# The share of Cs replaced by Rb at which CsI (CsCl type) attains a prescribed lattice parameter a

The question considered here is which share of Cs replaced by Rb brings the lattice parameter a of CsI (CsCl type) to 4.51 Å, to within 0.01 Å. It is answered by calculations in UPET 0.3.1 with PET-OMAD-S. Runs were possible at 0, 33.3, 66.7 and 100 % only, and the discussion below is confined to these settings.

The first calculation, at 100 %, gives 4.35 Å. The value obtained at the extreme setting used first is too low. This leaves only the settings on one side to be examined, beginning with 66.7 %, for which the calculation gives 4.41 Å. From the last two runs, a linear estimate gives about 11 %. Of the available settings, 0 % lies closest, and it yields 4.50 Å. With this result, the target of 4.51 Å is met within the tolerance, and the search concludes after three runs.